For Ta6CN2 (P-31m), we look for the share of Ta replaced by Nb that brings the shear modulus to 102.9 GPa, within 1.0 GPa. Each setting is calculated with PET-OMat-S, using UPET. The calculations are limited to 0, 33.3, 66.7, 83.3 and 100 %, and no other settings are possible.

The first run, at 33.3 %, gives 106.3 GPa. That is higher than wanted, but from one run the direction is unclear. A run at 83.3 % gives 99.6 GPa. From the last two results, a straight line meets the target at roughly 59 %. The run at 66.7 %, the closest available, gives 102.3 GPa. The result falls within the tolerance. No further runs are needed.